A minimum optical phonon frequency of 47.6 cm⁻¹, within 2.0 cm⁻¹, is sought among 12 crystals that contain copper. The minimum optical phonon frequency of each candidate is obtained separately from a PET-OMat-S calculation in UPET 0.3.1. Earlier calculations have already provided the bulk modulus of every candidate, summarised in the table that follows.

| candidate | bulk modulus (GPa) |
|---|---|
| Cu3Ru (Cmmm) | 174.5 |
| Ni2Cu2Rh (I4/mmm) | 180.8 |
| CuAg5Sn2 (Pmm2) | 73.9 |
| CdCu4O5 (Cm) | 95.3 |
| Cu5AuSn6 (P-3m1) | 72.3 |
| ZrCu2PbSe4 (Pm) | 59.7 |
| Cu2Ru2SbAs (P4mm) | 130.8 |
| CoNi2Cu (R-3m) | 181.2 |
| Al3Cu2Ag (P4/mmm) | 101.3 |
| TiCuPbH6 (F-43m) | 61.0 |
| CoCu2Ag (P2/m) | 130.8 |
| NiCu5Sn2 (Amm2) | 113.6 |

The choice is guided by earlier results for crystals that contain copper, in which the bulk modulus and the minimum optical phonon frequency mostly rise together. The search opens with TiCuPbH6, for which the result is 90.9 cm⁻¹. Since the result lies above the target, the next candidate should have a lower bulk modulus. The crystal ZrCu2PbSe4, with 59.7 GPa, gives 46.4 cm⁻¹. With this the result falls inside the tolerance, which identifies the crystal that was looked for.